The aim is to find the biaxial strain in the (0001) plane that brings the minimum direct gap of MgH2O2 (P-3m1) to 4.51 eV within 0.01 eV, using PBE+D3 calculations performed in GPAW. Geometries were taken from a prior relaxation with PBE+D3(BJ). The available runs are restricted to the settings 0, +1, +2 and +3 %.

Starting at 0 %, the calculation returns 4.58 eV.

Because the initial run was made at the extreme setting and its value was too high, the search could continue in one direction only. At +1 % the value is 4.50 eV. The result agrees with the target of 4.51 eV within the tolerance, so no further run is needed.